The task is to find the strain along [0001] under uniaxial stress at which NiSb (NiAs type) has a Fermi velocity of 6.122 ×10⁵ m/s, to within 0.020 ×10⁵ m/s. Each run uses LDA in CP2K. Runs can only be done at -2, -1, 0, +1 and +2 %. Nothing in between is available.

We start at 0 % and obtain 5.829 ×10⁵ m/s. The first value lies below the target. Which way to move is not yet known, so a second run follows at +1 %, with 5.969 ×10⁵ m/s. The linear estimate from the last two runs puts the target near +2.1 %. We run at +2 %, the closest setting, and obtain 6.124 ×10⁵ m/s. The target of 6.122 ×10⁵ m/s is met within the tolerance, and the search finishes after three runs.